The aim was to find the biaxial strain in the (0001) plane for which the bulk modulus of NaInO2 (R-3m) equals 84.70 GPa within 1.00 GPa. All runs used PBEsol in Quantum ESPRESSO. Calculations are available only at the following settings: 0, +1.2, +2.4 and +3.6 %.

The first setting, 0 %, gives a value of 99.71 GPa.

A value above the target at the limiting setting restricted the search to the settings on the opposite side. Accordingly, +2.4 % was chosen for the second run, and it gave 85.36 GPa.

This agrees with the target of 84.70 GPa within the tolerance, and the search ends after two runs.